# A chosen mean nearest-neighbour distance sought among crystals that contain tungsten

Calculations with SevenNet-0+D3(BJ) in SevenNet, one candidate at a time, look for a mean nearest-neighbour distance of 2.6351 Å within 0.0100 Å among 9 crystals that contain tungsten. Candidates and their known mean atomic mass:

| candidate | mean atomic mass (u) |
|---|---|
| Cu2WP2Cl2 (Fmm2) | 63.4 |
| WTeS (P-3m1) | 114.5 |
| WS2 (P6_3/mmc) | 82.7 |
| WTeS (R3m) | 114.5 |
| WMoTe2Se2 (P-6m2) | 115.5 |
| W2MoS6 (Cm) | 72.9 |
| WMoTe4 (Cm) | 131.7 |
| WTeSe (R3m) | 130.1 |
| Gd2WSiO8 (I-4) | 54.5 |

The search is guided by earlier results for crystals that contain tungsten: where the mean atomic mass is higher, the mean nearest-neighbour distance is mostly larger as well.

1. For WMoTe4, the first candidate, mean nearest-neighbour distance is 2.7159 Å.
2. The value is above the target, so the next candidate has a lower mean atomic mass. This is WMoTe2Se2 (115.5 u), which gives 2.6331 Å.

This crystal is the one looked for, and the search ends here.